For Li5PS4Cl2 (Amm2), the aim is to find the strain along [010] under uniaxial stress at which the volume per atom becomes 17.986 Å³, within 0.020 Å³. This was done with PBEsol, using VASP 6.6.1. I should say that runs are possible at -4.5, -3, -1.5 and 0 % and at nothing in between.

At 0 %, the first calculation gave 18.050 Å³. The value so far is too high. Since stretching a crystal usually gives it more volume, the next setting belongs on the side that corrects this, so I tried -3 %, which gives 17.826 Å³. A linear estimate from the last two runs gives about -0.9 %. The next run was therefore at -1.5 %, the nearest available setting, with a result of 17.938 Å³. So no available setting works here. The results for the neighbouring settings -1.5 % and 0 % bracket 17.986 Å³, but both miss the tolerance. -1.5 % is the closer one, giving 17.938 Å³. If we join the two results with a straight line, it reaches 17.986 Å³ at about -0.9 %.